**Which of the crystals of space group R3m has the wanted maximum zone-centre phonon frequency without LO shift**

We search 11 crystals of space group R3m for a maximum zone-centre phonon frequency without LO shift of 136 cm⁻¹, allowing 20 cm⁻¹. The candidates are calculated one after another with PBE, using Quantum ESPRESSO.

We begin from earlier calculations, which give the following mean nearest-neighbour distance for the candidates.

| candidate | mean nearest-neighbour distance (Å) |
|---|---|
| Hg2TeSe | 2.75 |
| Ca2ClF3 | 2.38 |
| InAlN2 | 1.97 |
| GaAlN2 | 1.92 |
| CdZnS2 | 2.41 |
| Ga2AsP | 2.41 |
| Cd2TeSe | 2.73 |
| ScAlO3 | 1.93 |
| CsScPBr | 2.92 |
| GaAlP2 | 2.38 |
| Mg2ZnCdO4 | 2.17 |

Earlier results for crystals of space group R3m show that those with a larger mean nearest-neighbour distance mostly have a lower maximum zone-centre phonon frequency without LO shift. This guides the choice.

Our first choice is InAlN2, and its maximum zone-centre phonon frequency without LO shift is 699 cm⁻¹.

This is too high, so the next candidate should have a larger mean nearest-neighbour distance: Hg2TeSe, with 2.75 Å. It gives 147 cm⁻¹.

No further crystals need to be checked, since this one is within the tolerance of the target.